# Which biaxial strain in its plane gives SnSe2 (single layer) the wanted band gap

The aim was to find the biaxial strain in its plane at which the band gap of SnSe2 (single layer) reached 1.44 eV, within 0.01 eV. Calculations with HSE06@PBE in GPAW were used. All structures were taken from prior relaxations with PBE. Runs were possible only at -1.2, 0, +1.2 and +2.4 %.

The search started at 0 %, which gave 1.40 eV.
One run below the target left the direction open, so the next was made at +2.4 %. It gave 1.47 eV.
From a straight line through the last two points, the target lay at about +1.4 %. A run at the nearest available setting, +1.2 %, returned 1.44 eV.
This was within the tolerance, and the search for 1.44 eV ended after three runs.